At which strain along [100] under uniaxial stress does TaW2MoP4 (Pmm2) have a density of 10.644 g/cm³? Tolerance 0.008 g/cm³. Runs use PBE in VASP 6.6.1. We can compute at 0, +1, +2 and +3 % and at no other settings.

Run 1, at 0 %, gives 10.693 g/cm³. So far the value is too high. We know that stretching a crystal usually lowers its density. That points to +1 %, which gives 10.639 g/cm³. This is within the tolerance of the target. The search ends.